The minimum direct gap of Cr2MoSi6 (C222) is calculated at several values of biaxial strain in the (001) plane with PBE in GPAW, until it reaches 0.359 eV to within 0.005 eV. The settings open to calculation are limited to -0.5, 0, +0.5 and +1 %.

The first run, at 0 %, gives 0.419 eV.

This is too high, and a single run does not show which way to move, so a second run is made at -0.5 %. It gives 0.452 eV.

On a linear estimate from the two latest runs, the target lies near +0.91 %. The nearest setting is +1 %, giving 0.359 eV.

The result is within the tolerance, and no further runs are needed.